### Finding a target band gap among crystals that contain zinc

In this exercise I search 13 crystals that contain zinc for a band gap of 1.038 eV, within 0.100 eV, calculating one candidate at a time with r2SCAN in Quantum ESPRESSO. The crystal structures come from an earlier relaxation with PBE.

For each candidate I already have the mean atomic mass, shown in the table below.

\begin{tabular}{lrr}
\hline
candidate & structure & mean atomic mass (u) \\
\hline
Zn2SO & P-4m2 & 44.7 \\
Ca2ZnO3 & Immm & 32.3 \\
CdZnS2 & P3m1 & 60.5 \\
ZnAu & CsCl type & 131.2 \\
ZnBeO2 & P3m1 & 26.6 \\
Mn2ZnPt & P4/mmm & 92.6 \\
Zn3HgS4 & P3m1 & 65.6 \\
ZnCuO2 & P4/mmm & 40.2 \\
CaMgZnN2 & P2/c & 31.6 \\
ZnPt & P4/mmm & 130.2 \\
Y2ZnO4 & R3m & 43.9 \\
ZnFeNi2 & Pmmm & 59.7 \\
MgZn2O3 & P6\_3mc & 33.8 \\
\hline
\end{tabular}

To pick candidates, I rely on what earlier results show for crystals that contain zinc: those with a higher mean atomic mass mostly have a smaller band gap.

For CdZnS2, the first candidate, I get a band gap of 1.709 eV.

The result is above the target. I therefore choose Mn2ZnPt, with a higher mean atomic mass of 92.6 u, and get 0.000 eV.

A straight line through the last two results puts the target at a mean atomic mass of about 73.1 u. Of the candidates left, Zn3HgS4 comes nearest (65.6 u), and it gives 1.102 eV.

This is the crystal I was after, which ends the search.